Among 10 crystals that contain silicon, a crystal is sought whose maximum zone-centre phonon frequency without LO shift equals 267.5 cm⁻¹ to within 20.0 cm⁻¹. Candidates are calculated one after the other with PET-OMAD-S in UPET.

The mean atomic mass of each candidate is already known and is listed below.

| candidate | structure | mean atomic mass (u) |
|---|---|---|
| Ti2TaNbSi8 | Amm2 | 50 |
| ZrSi4GeN8 | R3m | 28 |
| MoSiN2 | R-3m | 38 |
| Si3GeC2 | C222_1 | 30 |
| ScPdSi | Pnma | 60 |
| Si5Sn2Pb | Cmm2 | 73 |
| VWSi4 | Cmmm | 58 |
| TaSi3Ge2C2 | Cm | 54 |
| ZrPtSi | half-Heusler | 105 |
| Si2Ge3Sn3 | P3m1 | 79 |

Earlier results for crystals that contain silicon show that those with a higher mean atomic mass mostly have a lower maximum zone-centre phonon frequency without LO shift. This guides the choice of candidates. A first calculation for ScPdSi yields 359.1 cm⁻¹. As the value exceeds the target, the next candidate is chosen with a higher mean atomic mass. This is Si5Sn2Pb (73 u), which yields 424.9 cm⁻¹. The value obtained for Si5Sn2Pb departs from the target rather than approaching it. This shows that the mean atomic mass is not the only relevant factor, and further candidates are considered. Since the value is too high, a candidate with a higher mean atomic mass follows, namely Si2Ge3Sn3 with 79 u. The calculation gives 363.7 cm⁻¹. The result lies above the target. Moving to a higher mean atomic mass, the next candidate is ZrPtSi, at 105 u, and it gives 269.1 cm⁻¹. The result matches the target of 267.5 cm⁻¹, so this is the crystal that was looked for.